Which of 10 films with (001) faces has a band gap of 1.131 eV, within 0.100 eV? The band gap was calculated with r2SCAN+D3(BJ) in the unnamed plane-wave code, one candidate at a time. Previous calculations already provide the mean nearest-neighbour distance for all candidates. They are collected in the table.

| candidate | crystal structure | film | mean nearest-neighbour distance (Å) |
|---|---|---|---|
| BaTiS4(001) | C2/c | 5.6 Å | 2.307 |
| Na2Be2O3(001) | P2_1/c | 4.9 Å | 1.762 |
| ScN(001) | rock salt | 4.5 Å | 2.130 |
| Ag2SeO4(001) | Fddd | 9.4 Å | 1.864 |
| CO2(001) | P4_12_12 | 8.5 Å | 1.324 |
| TaSiGe(001) | – | 8 Å, Ge at the surface | 2.645 |
| InAu3Sb2(001) | I4/mmm | 8.6 Å | 2.748 |
| TaSi2(001) | – | 8 Å, Si at the surface | 2.535 |
| SiO2(001) | rutile | 6.7 Å | 1.695 |
| TaAlSi(001) | – | 8 Å, Al at the surface | 2.664 |

For films with (001) faces, previous calculations suggest a simple rule: where the mean nearest-neighbour distance is larger, the band gap is mostly smaller. The next candidate is picked accordingly.

The first candidate is InAu3Sb2(001), whose band gap comes out at 0.000 eV. Too low, so we looked for a smaller mean nearest-neighbour distance. The choice is TaSi2(001), whose mean nearest-neighbour distance is 2.535 Å, and the result is 0.000 eV. The value falls short, which points to a crystal with a smaller mean nearest-neighbour distance. Next is BaTiS4(001) (2.307 Å), giving 1.816 eV. The search ends without a crystal to report. Its rule and the results so far say the mean nearest-neighbour distance should lie between 2.307 Å and 2.535 Å, yet every candidate left untried falls outside that range. The nearest result was 1.816 eV, for BaTiS4(001). The target had been 1.131 eV, and three runs were made in total.